Which of 10 crystals of space group P-4m2 has a band gap of 2.206 eV, within 0.100 eV? The band gap is calculated for one candidate at a time with optB88-vdW in VASP 6.6.1. All structures were taken after a relaxation with PBE. For every candidate, the mean atomic mass is known in advance:

| candidate | mean atomic mass (u) |
|---|---|
| LiMg2In2Pd3 | 76 |
| ZrSiO4 | 31 |
| KCuWN2 | 63 |
| ZrSi3O8 | 25 |
| ZrGeO4 | 38 |
| Cu2NF | 40 |
| ZrHfO4 | 56 |
| LiMg2Sc3In2 | 53 |
| ZrTi3O8 | 30 |
| ZrGe3O8 | 36 |

Within crystals of space group P-4m2, earlier results link a higher mean atomic mass to a smaller band gap in most cases. This points the search to the next candidate. The first candidate is ZrGeO4, with a band gap of 0.960 eV. The last value is too low. A lower mean atomic mass points to ZrSi3O8, at 25 u, which gives 3.523 eV. A straight line through the last two results puts the target at a mean atomic mass of about 32 u. Of the remaining candidates, ZrSiO4 comes nearest, with 31 u, and it gives 2.195 eV. That settles the search: this crystal is the one wanted.